# Finding the biaxial strain in the (001) plane that gives CrWMo6N8 (Pm) a chosen volume per atom

The question here is at which biaxial strain in the (001) plane the volume per atom of CrWMo6N8 (Pm) reaches 9.583 Å³, within 0.030 Å³. I answered it with PET-OMat-S calculations in UPET. Results can be computed for -2, -1, 0, +1 and +2 %, but not for any other setting.

At 0 %, the first run gives 9.873 Å³.
So far the result is too high. Since stretching a crystal usually gives it more volume, the next setting should be −2 %. The run with −2 % gives 9.591 Å³.
This value is close enough to 9.583 Å³. No further runs are needed.